The question is which pressure brings the lattice parameter c of MgZnO2 (Cm) to 5.5169 Å, within 0.0070 Å. Calculations with MACE-MPA-0 in MACE answer it. The available settings are 0, 3, 6 and 12 GPa. No others can be run.

Run one is at 0 GPa. It gives 5.6617 Å. So far the result is too high. Since pressure usually shortens the lattice parameters, the next setting is 6 GPa. It gave 5.5828 Å. The linear estimate from the last two runs is about 11.0 GPa. The closest setting on offer is 12 GPa. The result is 5.5134 Å. This is close enough to 5.5169 Å. The search is complete.